### Tuning the volume per atom of CoCu2Ag3 (P4mm) by pressure

To pin down the pressure at which CoCu2Ag3 (P4mm) had a volume per atom of 14.38 Å³, within 0.03 Å³, a series of PBE runs was made in VASP 6.6.1. Only a fixed set of settings was available for the simulations: 0, 1.5, 3 and 4.5 GPa.

The first run, at 0 GPa, gave 14.75 Å³.

With the current value too high, the search drew on a basic fact: pressure lowers the volume per atom. Following it, the next run was made at 3 GPa and gave 14.39 Å³.

This matched 14.38 Å³ closely enough, and the search was complete.